This search aims to identify, among 11 crystals that contain sulfur, one whose density equals 4.62 g/cm³ within 0.10 g/cm³. The density of each candidate is computed individually with PBEsol in Quantum ESPRESSO 7.5. The table below gives the known mean atomic mass of every candidate.

| candidate | structure | mean atomic mass (u) |
|---|---|---|
| ZnHg2PbS4 | R3m | 100.2 |
| Cu3AsS4 | Pmn2_1 | 49.2 |
| LiNiSO | R3m | 28.4 |
| Zn2HgS3 | Imm2 | 71.3 |
| LiInS | P4/mmm | 51.3 |
| CaAl2S4 | I-4 | 31.8 |
| Be3CdSeS3 | P3m1 | 39.3 |
| Nb5Se3S | Cm | 81.5 |
| CaCuS2 | P4/mmm | 41.9 |
| Nb2AlCoS2 | Pm | 56.0 |
| Mg5Hg2TeS6 | R3m | 60.2 |

In earlier results for crystals that contain sulfur, the densities and mean atomic masses mostly rise together: a higher mean atomic mass goes with a higher density. The search draws on this.

The first crystal taken up is Zn2HgS3, and its density is found to be 5.63 g/cm³. Because the result lies above the target, the choice falls on a crystal with a lower mean atomic mass, namely Nb2AlCoS2 (56.0 u). The calculated value is 6.28 g/cm³. Contrary to the rule of thumb, the calculation for Nb2AlCoS2 moved the result away from the target. The mean atomic mass is thus not all that matters, and further candidates are examined. Since the value exceeds the target, the next candidate should have a lower mean atomic mass. The calculation for CaAl2S4, whose mean atomic mass is 31.8 u, gives 2.40 g/cm³. A linear estimate through the last two points indicates a mean atomic mass of about 45.6 u for the target. The remaining candidate nearest to this is Cu3AsS4, at 49.2 u, which gives 4.62 g/cm³. This lies within the tolerance, and the crystal is accordingly the one being looked for.